Which strain along [010] under uniaxial stress gives GaHO2 (Pnma) a band gap of 3.490 eV, within 0.009 eV? We address this with PBEsol calculations in SIESTA. Calculations are available only at -0.75, 0, +0.75 and +1.5 %.

The first run, at 0 %, gives 3.550 eV. This is above the target. We probe a second setting, +1.5 %, to find the trend. The result is 3.434 eV. The last two runs define a straight line. This line meets the target at about +0.78 %. We use +0.75 %, the nearest available setting, and obtain 3.493 eV. With this result inside the tolerance, the search stops.